Which of 13 crystals of space group Cm has a mean nearest-neighbour distance of 1.93 Å, within 0.03 Å? We calculate the mean nearest-neighbour distance for one candidate at a time, with PBEsol in VASP. This table lists the known mean atomic mass of each candidate.

\begin{tabular}{lr}
\hline
candidate & mean atomic mass (u) \\
\hline
AlIn2Sb3 & 103.7 \\
HfNbAs4 & 95.2 \\
Mg4Te3Se & 69.9 \\
Al4Ga2AsN5 & 32.7 \\
Hf2GeSnO8 & 56.4 \\
Zn4Be2Se3S3 & 51.1 \\
Si3Sn3Pb4 & 126.9 \\
AlGaIn2Se6 & 80.0 \\
Si3Ge2SnC2 & 46.5 \\
Al7InSb2As2P4 & 51.3 \\
Zn3Cd3Te5S & 100.3 \\
Ba2Mg4Bi3As & 107.4 \\
Zn3Cd3SeS5 & 64.4 \\
\hline
\end{tabular}

Earlier results for crystals of space group Cm show that those with a higher mean atomic mass mostly have a larger mean nearest-neighbour distance. We use this to guide the choice.

1. Candidate one is Mg4Te3Se, and its mean nearest-neighbour distance is 2.68 Å.
2. Too high. We pick a crystal with a lower mean atomic mass, Si3Ge2SnC2 (46.5 u), and get 2.07 Å.
3. Fitting a straight line to the last two points suggests a mean atomic mass of about 41.1 u. The candidate closest to that is Al4Ga2AsN5 (32.7 u): 1.96 Å.

This crystal meets the target within the tolerance, and the search ends after three runs.